Identifying a candidate with the required electron affinity among films that contain tellurium

Using VASP with LAK, the electron affinity is calculated for candidates from 14 films that contain tellurium, one at a time, until one reaches 3.31 eV within 0.03 eV. The crystal structures were relaxed beforehand with r2SCAN, a different method from the one used for the values here.

The band gap of each candidate is known from earlier calculations and is listed below.

```
candidate         crystal structure                     film  band gap (eV)
MgCd2Te2Se(010)                  Cm                    6.7 Å           2.32
Ge6TeSe5(010)                    Cm                   17.8 Å           0.85
BeCd4Te3Se2(010)                 Cm                    4.3 Å           2.51
InBiTe2(11-20)                 R-3m                    9.0 Å           0.36
SrCaTe2(110)                 P4/mmm                   19.4 Å           2.28
GeSnTeSe(11-20)                 R3m                    8.4 Å           0.98
Pb3TeSe2(001)                  Immm                   13.2 Å           1.32
Cd2TeSe(11-20)                 P3m1                    8.9 Å           2.01
HgCdTe2(11-20)                 P3m1                    6.9 Å           1.66
ZnHgTeSe(11-20)                P3m1                    4.3 Å           2.25
Cd3Te2Se(010)                  Imm2                   13.5 Å           1.64
Sn2TeSe(11-20)                 R-3m                    8.7 Å           0.96
SrSnTe2(001)                      –  13 Å, Sn at the surface           0.90
MgHg2Te3(100)                 I-4m2                    9.2 Å           1.28
```

Earlier results for films that contain tellurium show that those with a larger band gap mostly have a smaller electron affinity, and this guides the choice of candidates.

First to be calculated is Cd2TeSe(11-20), with an electron affinity of 3.82 eV.

This is too high, so a crystal with a larger band gap comes next: BeCd4Te3Se2(010), whose band gap is 2.51 eV. It gives 3.30 eV.

The result is within tolerance of the target, which identifies this as the crystal sought.